### Pressure needed for a given volume per atom in Co2Ir (I4/mmm)

Target for Co2Ir (I4/mmm): volume per atom of 11.31 Å³, tolerance 0.02 Å³. The setting varied is pressure. Calculations use PBEsol in VASP 6.6.1. We can compute at 0, 2.5, 5 and 10 GPa, and at no setting in between.

The first calculation, at 0 GPa, returns 11.69 Å³. Current result: too high. Because pressure lowers the volume per atom, 2.5 GPa is the setting to try next. The run gives 11.59 Å³. Straight-line estimate: 9.5 GPa. Next run at 10 GPa, the nearest available, returns 11.30 Å³. That meets the target of 11.31 Å³ within tolerance. Search closed after three runs.